Finding the strain along [001] under uniaxial stress that gives Ba2ZrSnO6 (P4/mmm) a wanted volume per atom

We want to find the strain along [001] under uniaxial stress at which the volume per atom of Ba2ZrSnO6 (P4/mmm) reaches 14.266 Å³, within 0.010 Å³. To answer this, we run calculations with PBEsol in VASP 6.6.1. Our runs are limited to the settings -3, -2, -1 and 0 %.

At −3 %, our first run yields 14.196 Å³. The current value is too low, and stretching a crystal usually gives it more volume. The next setting is therefore −1 %. It returns 14.348 Å³. We fit a straight line to the last two runs and find the target at roughly −2.1 %. Running at −2 %, the nearest available setting, gives 14.271 Å³. The search stops here, with three runs in total, because this value matches 14.266 Å³ closely enough.